# Finding a wanted density of states near the Fermi level among crystals of the CsCl type

Which of 10 crystals of the CsCl type has a density of states near the Fermi level of 0.678 states/eV per atom, within 0.030 states/eV per atom? To answer this, the density of states near the Fermi level is computed with RPBE, using SIESTA 5.4.2, for one candidate at a time. The atomic positions and cell shapes were optimized in advance with another method, PBE.

The mean atomic mass of each candidate is already known and is listed in the table below.

| candidate | mean atomic mass (u) |
|---|---|
| NbMo | 94.4 |
| TiCo | 53.4 |
| AlRh | 64.9 |
| CoPt | 127.0 |
| InRh | 108.9 |
| MgRh | 63.6 |
| FeRh | 79.4 |
| NiSi | 43.4 |
| AlCo | 43.0 |
| HfCo | 118.7 |

Among crystals of the CsCl type, a higher mean atomic mass has mostly gone with a higher density of states near the Fermi level in earlier results, and the search makes use of this.

The first candidate is NbMo, whose density of states near the Fermi level comes out as 0.583 states/eV per atom. This is too low, so the next candidate should have a higher mean atomic mass: InRh, with 108.9 u. It gives 0.582 states/eV per atom. The result for InRh moved away from the target, against the rule of thumb, so the mean atomic mass is not the only factor that matters. The search continues. Because the last result is too low, the search moves to a crystal with a higher mean atomic mass, namely HfCo (118.7 u). The result is 0.663 states/eV per atom. This is close enough to the target of 0.678 states/eV per atom, and the search among the crystals ends here.